## Search among crystals of space group P2/m that contain phosphorus for a target maximum zone-centre phonon frequency without LO shift

We searched 8 crystals of space group P2/m that contain phosphorus for one with a maximum zone-centre phonon frequency without LO shift of 372.31 cm⁻¹ (within 3.00 cm⁻¹). Candidates were calculated one after another with MACE-MPA-0 in MACE 0.3.16. The volume per atom of each candidate was already known from earlier calculations and is listed below.

```
candidate    volume per atom (Å³)
MnRhP4                     13.964
HfPtP2Cl2                  20.280
CaEuMn4P4                  17.038
Y2Sc2AlInP6                20.386
TaNb7P8                    16.328
TiPtP2Cl2                  20.216
ZrPtP2Cl2                  20.902
Y4PClO4                    17.114
```

For crystals of space group P2/m that contain phosphorus, earlier results indicated that the maximum zone-centre phonon frequency without LO shift is mostly lower where the volume per atom is larger. The choice was guided by this.

The first candidate was CaEuMn4P4, and its maximum zone-centre phonon frequency without LO shift came out as 330.19 cm⁻¹. The result fell short of the target, so we went to MnRhP4, whose volume per atom of 13.964 Å³ is smaller. It gave 395.61 cm⁻¹. Since the result was too high, we chose TaNb7P8, with a larger volume per atom (16.328 Å³). Its result was 372.84 cm⁻¹. It was within the tolerance, so this crystal was the one sought and the search stopped.